We look for the pressure that gives Co2Ni2GePb (P3m1) a density of states near the Fermi level of 0.95 states/eV per atom, to within 0.01 states/eV per atom, using PBEsol in CP2K 2026.2. The only settings we can calculate are 0, 2.5, 5 and 10 GPa.

Starting point 0 GPa. Result: 1.06 states/eV per atom.

The value from the first run, at an end of the range, is too high. The search therefore continues on the remaining side with 5 GPa, and the result is 0.95 states/eV per atom. That is within the tolerance. The search takes two runs in total.